## The mean nearest-neighbour distance across crystals of space group R3 and the search for a desired value

Among 13 crystals of space group R3, we seek one whose mean nearest-neighbour distance is 2.0179 Å within 0.0300 Å, calculating candidates one by one with PBEsol in VASP 6.6.1. The following table lists the known mean atomic mass of all candidates.

\begin{tabular}{lr}
\hline
candidate & mean atomic mass (u) \\
\hline
Li2TaOsS6 & 57.7 \\
FeNiBi2O6 & 62.8 \\
Cd6TeSe5 & 99.7 \\
Hf2FeNiO6 & 56.8 \\
Na2TaNbS6 & 51.2 \\
MgTi2NiO6 & 27.5 \\
Pt3Te3SeS2 & 123.5 \\
YSc3O6 & 32.0 \\
NiIr3Si4 & 93.5 \\
CrFeCo6Si8 & 42.9 \\
Ni3PtGe4 & 82.7 \\
Pd4SeS7 & 60.8 \\
Zr3Si3N8 & 33.6 \\
\hline
\end{tabular}

Which candidate to try is decided with reference to crystals of space group R3, for which earlier work shows that a higher mean atomic mass is mostly accompanied by a larger mean nearest-neighbour distance.

1. We begin with Zr3Si3N8, which gives 1.8096 Å.
2. As the result falls short of the target, the next candidate should have a higher mean atomic mass. Hf2FeNiO6, with 56.8 u, yields 2.0348 Å.

As the value lies within the tolerance of the target, this crystal is the one sought, found after two runs.